## A crystal with a target density among crystals that contain oxygen

Among 11 crystals that contain oxygen, a crystal with a density of 5.37 g/cm³ is sought, with a tolerance of 0.20 g/cm³. Each candidate is calculated in turn, using BLYP in VASP.

The mean atomic mass of each candidate is already known and listed below.

| candidate | structure | mean atomic mass (u) |
|---|---|---|
| SiO2 | P4_12_12 | 20 |
| Ag2O | Pn-3m | 77 |
| Cu2O | Pn-3m | 48 |
| MgO2 | Pa-3 | 19 |
| TiO | WC type | 32 |
| TiO | P4/mmm | 32 |
| LiTaO3 | R3c | 47 |
| HfIn4SiO6 | C2 | 63 |
| SrVO3 | cubic perovskite | 37 |
| CoO | WC type | 37 |
| RhO2 | fluorite | 45 |

The choice of candidates rests on earlier results for crystals that contain oxygen. In these, the density is mostly higher where the mean atomic mass is higher. The first candidate, SiO2, gives 2.08 g/cm³. A result that is too low calls for a higher mean atomic mass. The candidate Cu2O has 48 u. It yields 5.67 g/cm³. Since the result is too high, RhO2 is chosen next for its lower mean atomic mass of 45 u. It yields 7.26 g/cm³. With RhO2, the search moved away from the target despite the rule of thumb. The mean atomic mass is only part of the picture. Since the result is too high, TiO (WC type) is chosen next for its lower mean atomic mass of 32 u. It yields 5.24 g/cm³. This value is within the tolerance. The search thus ends after four runs with this crystal.